**Which biaxial strain in its plane gives NiPS3 (single layer) the maximum zone-centre phonon frequency without LO shift I want**

Goal: a maximum zone-centre phonon frequency without LO shift of 510.5 cm⁻¹ for NiPS3 (single layer), within 2.0 cm⁻¹, by adjusting the biaxial strain in its plane. Calculations: PET-OMAD-S, UPET 0.3.1. I have 0, +1.5, +3 and +4.5 % to choose from when setting up runs, and nothing in between.

Starting at 0 %, I get 529.1 cm⁻¹.
The next run uses +3 % and gives 498.0 cm⁻¹. I chose it because the first run, made at the extreme setting, gave a result that was too high, so only settings on one side were left.
From a linear estimate over the last two runs, the target should be near +1.8 %. The nearest setting I can use is +1.5 %: 510.9 cm⁻¹.
This lies within the tolerance, which ends the search after three runs.

Here are all the runs described above, in the order I made them.

```
strain (%)  max. phonon at Γ, no LO shift (cm⁻¹)
0                                          529.1
3                                          498.0
1.5                                        510.9
```